**Target band gap for MoS2 (P6_3/mmc): search over strain along [0001] under uniaxial stress**

We search for the strain along [0001] under uniaxial stress that brings the band gap of MoS2 (P6_3/mmc) to 1.332 eV, allowing 0.008 eV, using TASK in GPAW. All crystals entered the calculations in structures previously relaxed with HSE06+D3. Only the settings 0, +0.75, +1.5 and +2.25 % can be computed, and the search is restricted to them.

We start at 0 % and obtain 1.273 eV. Run one was made at the edge of the available settings. Its value was too low, which leaves settings on one side only. Setting +0.75 % comes next and gives 1.308 eV. From the last two runs, a linear estimate gives +1.26 %. At +1.5 %, the closest available setting, the result is 1.348 eV. Neither +0.75 % nor +1.5 % meets the tolerance, although the target of 1.332 eV lies between their results and the two settings are neighbours. The closest result is 1.348 eV, from +1.5 %. Drawing a straight line between both results gives about +1.20 % for the target.

Below, the runs described above are listed in the sequence in which they were made.

| strain (%) | band gap (eV) |
|---|---|
| 0 | 1.273 |
| 0.75 | 1.308 |
| 1.5 | 1.348 |